Here it is shown how one of 13 crystals with the wurtzite structure can be found with a minimum direct gap within 0.090 eV of 1.534 eV. Each calculation is made with HSE06 in VASP and covers a single candidate. The crystal structures used here had been relaxed beforehand with a different method, PBE.

Before the search is started, the mean atomic mass is known for every candidate, as shown below.

\begin{tabular}{lr}
\hline
candidate & mean atomic mass (u) \\
\hline
ZnS & 49 \\
BSb & 66 \\
BP & 21 \\
CdS & 72 \\
AlP & 29 \\
AlAs & 51 \\
PbS & 120 \\
HgS & 116 \\
CuCl & 49 \\
BeO & 13 \\
ZnO & 41 \\
CdSe & 96 \\
PbSe & 143 \\
\hline
\end{tabular}

From earlier results it is known that, for crystals with the wurtzite structure, the minimum direct gap is mostly smaller when the mean atomic mass is higher. This rule, which is limited to crystals with the wurtzite structure, is followed here.

First, BP is calculated, and a value of 3.633 eV is found. The value is too high. The next candidate is therefore BSb, whose mean atomic mass of 66 u is higher, and 1.919 eV is found for it. A linear estimate from the last two results gives a mean atomic mass of about 76 u for the target. Among those left, CdS is nearest with 72 u. It gives 2.141 eV. For CdS, the result moved away from the target rather than towards it. It can be seen that mean atomic mass is not the only thing that matters. The search is therefore carried on. A higher mean atomic mass should bring the value down, so CdSe is chosen, with 96 u. Its result is 1.489 eV. This crystal is therefore the one that was looked for, and the search is complete.